Among 13 crystals that contain oxygen, a crystal with a band gap of 2.97 eV, within 0.10 eV, was sought by calculating the band gap of one candidate after another with PBE+D3(BJ) in GPAW 26.7.0.

Earlier calculations give the formation energy for each candidate, as shown below.

```
candidate          formation energy (eV/atom)
Nb2PdS3O3 (Cm)                        -1.3849
VSbO4 (P-6m2)                         -1.1425
ZrHfSi2O8 (Pmm2)                      -2.6461
In2CdSiO6 (P-6m2)                     -1.5327
TiZnBi2O6 (P4mm)                      -1.8024
ZnSnO3 (C2/m)                         -1.4797
MnAg2SiO4 (P-3m1)                     -1.3634
NaBiO2 (P4mm)                         -1.2843
Nb2O5 (Pmmn)                          -2.6659
Ta2W2O11 (R-3m)                       -2.4370
MgZnO2 (Cmmm)                         -2.0339
CrWO6 (Pm)                            -1.8123
MgPbO2 (Amm2)                         -1.6027
```

Among crystals that contain oxygen, a higher formation energy has in earlier results mostly gone with a smaller band gap, which served as a guide in choosing the next candidate.

The initial candidate, Ta2W2O11, has a calculated band gap of 2.84 eV. As the value is below the target, ZrHfSi2O8 is chosen next for its lower formation energy of -2.6461 eV/atom, and it gives 2.91 eV. Its result meets the target of 2.97 eV within the tolerance, which identifies it as the crystal sought.